Target: a mean nearest-neighbour distance of 2.501 Å for As (R-3m), within 0.003 Å. Parameter: biaxial strain in the (0001) plane. Method: r2SCAN+D3(BJ) in GPAW. Only the settings -2.4, -1.2, 0, +1.2 and +2.4 % can be run.

Run 1 at 0 % gives 2.515 Å. The last value is too high. Because stretching a crystal usually moves its atoms apart, the search moves to -2.4 %. The result there is 2.488 Å. A linear estimate from the last two points puts the target near -1.2 %. The run at -1.2 %, the closest available setting, gives 2.500 Å. This meets the target of 2.501 Å within the tolerance, and the search stops here.